## Selection of a crystal of prescribed shear modulus from crystals that contain aluminium

We search 11 crystals that contain aluminium for one with a shear modulus of 93 GPa within 3 GPa, calculating shear modulus with PBE in VASP 6.6.1 for one candidate at a time. The formation energy of the candidates, known from previous calculations, is listed below.

```
candidate     structure  formation energy (eV/atom)
Al4SbAsP2            Cm                     -0.4244
ScAlO3              R3c                     -3.2342
AlRh               R-3m                     -0.7105
Al2PN              R-3m                     -0.4321
AlInCu2Se4        P-3m1                     -0.3634
Al2CS               R3m                     -0.4760
AlIn2As3          I-4m2                     -0.3063
Al3AsP2            Imm2                     -0.5791
Al3BN4            P-43m                     -1.1296
Al2In2Sb2AsP         Pm                     -0.1950
Al4RhIr3          Im-3m                     -0.9793
```

Previous results for crystals that contain aluminium establish a tendency for the shear modulus to be lower where the formation energy is higher. The search makes use of this.

Starting with Al2PN, the shear modulus is 44 GPa. The result is too low. Next is a crystal with a lower formation energy: Al3BN4, with -1.1296 eV/atom. It gives 146 GPa. Linear estimate: formation energy of about -0.7672 eV/atom. Among the remaining candidates, AlRh (-0.7105 eV/atom) is nearest and yields 67 GPa. A linear estimate in formation energy gives about -0.8484 eV/atom. The best match left is Al4RhIr3 (-0.9793 eV/atom), with 103 GPa. The search concludes with a negative result. From the values obtained and the guiding rule, the formation energy of the sought crystal is bounded by -0.9793 eV/atom and -0.7105 eV/atom. No untried candidate falls between these bounds. The closest result, 103 GPa, was obtained for Al4RhIr3, after four runs in total.